Which of 9 crystals that contain niobium has a minimum direct gap of 5.459 eV, within 0.100 eV? The minimum direct gap is calculated with HSE06@PBE in GPAW, one candidate at a time. The crystal structures were relaxed beforehand with PBEsol. The candidates and their known mean atomic masses are:

```
candidate         structure  mean atomic mass (u)
MgNb2O6            P2_12_12                    34
AgNbO3     cubic perovskite                    50
TaNbGeO6             P4_2nm                    49
Ba2NbBiO6              Pmm2                    67
MgTaNbO6             P4_2nm                    44
Li2NbAsO6                R3                    28
KNbWO6                 Imma                    46
LaNbSn2O6             Fm-3m                    57
Li2TaNbO6              Amm2                    38
```

Earlier results for crystals that contain niobium show that those with a higher mean atomic mass mostly have a smaller minimum direct gap. This trend guided the choice of candidates. The search starts with MgTaNbO6, which gives 4.453 eV. The result falls short of the target. Li2TaNbO6, whose mean atomic mass is lower at 38 u, follows and gives 5.459 eV. This is the crystal that was looked for, and the search ends.